## Finding the biaxial strain in the (100) plane that gives CaZrCu2S4 (Pc) the wanted minimum direct gap

For CaZrCu2S4 (Pc), I'm looking for the biaxial strain in the (100) plane that gives a minimum direct gap of 0.717 eV ± 0.010 eV, using PBEsol in GPAW 26.7.0. For this check, the available settings are 0, +1.2, +2.4 and +3.6 %, so the answer has to come from one of those.

At 0 % the result is 1.000 eV.

The value from the first run is too high, and that run used the end setting of the range. So the only settings worth trying are on the opposite side. With +2.4 % the result is 0.824 eV.

A linear estimate gives about +3.9 %. The closest available setting is +3.6 %, with 0.722 eV.

Close enough to the target of 0.717 eV. Done after three runs.